The aim of this search is a mean nearest-neighbour distance of 2.0551 Å within 0.0200 Å among 11 crystals that contain molybdenum. The mean nearest-neighbour distance of each candidate was calculated individually with TM in VASP. The table below gives the known mean atomic mass for every candidate.

```
candidate,mean atomic mass (u)
VMoB2 (Amm2),42.13
Ta3MoC4 (Pm-3m),85.86
Mo3Sn (Pm-3n),101.64
Ta2WMoN4 (Pmm2),87.21
WMoSi4 (P4/nmm),65.36
AlIrWMo (Pmmm),124.75
WMoN2 (P-6m2),76.95
PtIrWMo (Pmmm),166.77
MoB3 (R-3m),32.09
W2Mo3N5 (P-6m2),72.56
MoC (WC type),53.98
```

Among crystals that contain molybdenum, a higher mean atomic mass has mostly gone with a larger mean nearest-neighbour distance in earlier results, and I chose candidates accordingly.

The mean nearest-neighbour distance of AlIrWMo, the first candidate, is 2.6296 Å.

To bring the result down, I turned to VMoB2, which has a lower mean atomic mass of 42.13 u. Its result is 2.0438 Å.

The search therefore ends here, with this crystal as the one sought.